At which strain along [100] under uniaxial stress does the band gap of MgSiO3 (Pnma) equal 7.17 eV, within 0.02 eV? Calculations with mBJ in VASP 6.6.1 settle it. Before these calculations, the structures had been relaxed with PBEsol. The search is limited to -0.75, 0, +0.75 and +1.5 %. Runs cannot be made at any other setting.

The opening run uses +1.5 %. It yields 7.05 eV. The first run used the setting at one end of the range. Its value was too low. Only settings on one side remain. The next run uses +0.75 %. It gives 7.16 eV. The target is met. The search ends here, after two runs.